Locating the share of Te replaced by Se at which HgTe (zinc blende) attains a given Poisson's ratio

At which share of Te replaced by Se does the Poisson's ratio of HgTe (zinc blende) come to 0.3463, within 0.0003? This was determined from Stillinger-Weber calculations performed in LAMMPS. Runs are available at 0, 25, 50, 75 and 100 % and at no other settings.

At 75 %, the initial run gave a value of 0.3413. The value is too low, and one point alone does not indicate the direction of the trend. A second run at 50 % gave 0.3446. The value moved towards the target without reaching it. A further calculation at 0 % returned 0.3469.

The results at 0 % and 50 % bracket the target. A run at the intermediate setting 25 % yielded 0.3461. With this value inside the tolerance, the search was concluded. An interpolation between the runs indicates that 0.3463 itself would be obtained at roughly 18.8 %.